Which of 12 point defects in crystals that contain gallium reaches a maximum gap near the Fermi level of 1.44 eV, within 0.05 eV? Each candidate is calculated in turn with PBE+D3(BJ) in CP2K 2026.2. Earlier calculations give the change in volume per atom of each candidate, as listed in the table below.

```
candidate	crystal structure	defect	change in volume (%)
Al2GaSb3	P3m1	P-doped, cell of 24 atoms	-2.8
GaInTeSe	R3m	11.1% Si	-0.5
Ga2In3As2P3	Cm	Si-doped, cell of 30 atoms	0.4
GaAlAs2	P-4m2	Sn-doped, +2% biaxial strain in the (001) plane, cell of 32 atoms	1.3
Al2GaSb2As	P3m1	Te-doped, cell of 24 atoms	1.0
Al3GaIn2N6	P31m	Si-doped, cell of 36 atoms	0.2
GaIn3AsP3	Pmm2	8.33% Cd	-0.3
MgGa4CdO8	F-43m	25% Sn	7.9
K3GaO3	C2/m	Rb-doped, cell of 28 atoms	1.2
GaIn2AsP2	P3m1	Cd-doped, cell of 24 atoms	1.5
AlGaInP3	P3m1	Cd-doped, cell of 36 atoms	0.9
AlGaInSb3	Imm2	6.67% Ge	-1.6
```

The choice is guided by earlier results for point defects in crystals that contain gallium, in which the maximum gap near the Fermi level is mostly larger where the change in volume per atom is larger.

1. First, Sn-doped GaAlAs2 is calculated, giving 0.53 eV.
2. The result is too low, which points to a larger change in volume per atom. The next candidate is therefore Cd-doped GaIn2AsP2, with a change in volume per atom of 1.5 %, and it gives 0.26 eV.
3. The rule of thumb fails for Cd-doped GaIn2AsP2, whose result moved away from the target, so more than the change in volume per atom is at work. The search goes on. Since the result is too low, MgGa4CdO8 with 25% Sn is taken next, with its larger change in volume per atom of 7.9 %. It gives 1.44 eV.

This is the crystal in question, and no further candidates need be examined.